This workflow looks for the biaxial strain in the (0001) plane that brings the density of AlFeBi2O6 (R-3) to 8.28 g/cm³, with a tolerance of 0.03 g/cm³. The calculations use PBE in VASP. Calculations are possible at -2, -1, 0, +1 and +2 %. Settings in between these values are not covered.

The search starts at +2 %, where the result is 8.03 g/cm³.

Because stretching a crystal usually lowers its density, and the value so far is too low, the workflow moves to 0 %. This run gives 8.28 g/cm³. With this result inside the tolerance, the workflow stops, having used two runs in total.